### Search among crystals of space group Pm-3m that contain carbon for a crystal with a prescribed linear thermal expansion coefficient at 300 K

We sought which of 14 crystals of space group Pm-3m that contain carbon has a linear thermal expansion coefficient at 300 K of 5.6 ×10⁻⁶/K, within 0.1 ×10⁻⁶/K, calculating the linear thermal expansion coefficient at 300 K one candidate at a time with PBEsol in VASP 6.6.1. Earlier calculations provide the Debye temperature for every candidate, as summarized below.

```
candidate  elastic Debye temperature (K)
Sc3SnC                             529.4
Zr3HfC4                            653.1
Sc3AlC                             653.6
ZrHf3C4                            577.6
Y3SnC                              394.9
Sc3TlC                             461.0
ZnNi3C                             442.9
Hf4C3N                             567.8
ZrTi3C4                            854.7
Ti3InC                             545.7
Zr4C3N                             730.2
Lu3TlC                             307.9
Zr4CN3                             698.0
Ti3NbC4                            897.5
```

Among crystals of space group Pm-3m that contain carbon, a higher Debye temperature has mostly gone with a smaller linear thermal expansion coefficient at 300 K in earlier results, and the choice of candidates is guided by this.

Calculated first, Sc3AlC has a linear thermal expansion coefficient at 300 K of 7.3 ×10⁻⁶/K. As the result is too high, ZrTi3C4 was taken next because of its higher Debye temperature, 854.7 K, and it gives 6.0 ×10⁻⁶/K. With the result above the target, we turned to Ti3NbC4, whose Debye temperature of 897.5 K is higher, and found 5.6 ×10⁻⁶/K. This matches the target of 5.6 ×10⁻⁶/K within the tolerance, so this crystal is the one in question.